Target: a minimum direct gap of 0.81 eV for Mo2TeSe2S (P3m1), within 0.02 eV. The setting varied is biaxial strain in the (0001) plane, and each run is carried out with HSE06 in PySCF 2.15.1. The crystal structures were relaxed beforehand with r2SCAN+rVV10. No intermediate settings are available, as runs are limited to 0, +1, +2 and +3 %.

A first calculation at 0 % returns 1.04 eV. The first run used a setting at the end of the available range, and its result was too high. Only settings on one side therefore remain, and the next to try is +1 %, which gives 0.92 eV. Drawing a straight line through the two most recent points suggests about +1.9 %. The closest setting that can be used is +2 %, yielding 0.80 eV. That is within the tolerance of the target value, and no further runs are needed.